### Dependence of the film height of ZrHfTe2Se2 (single layer) on biaxial strain in its plane

For ZrHfTe2Se2 (single layer), the biaxial strain in its plane is varied until the film height is within 0.01 Å of 3.25 Å. All runs use PET-MAD-S 1.6 in UPET 0.3.1. Runs exist for -0.8, 0, +0.8 and +1.6 % only. Other settings are not covered.

The first run, at 0 %, gives 3.31 Å. This is too high. A single run does not show which direction lowers the value, so a second run is made at +0.8 %. It gives 3.28 Å. From the last two points, a straight line predicts the target at about +1.60 %. Running at +1.6 %, the nearest available value, gives 3.25 Å. The result matches 3.25 Å within the tolerance. The search ends after three runs.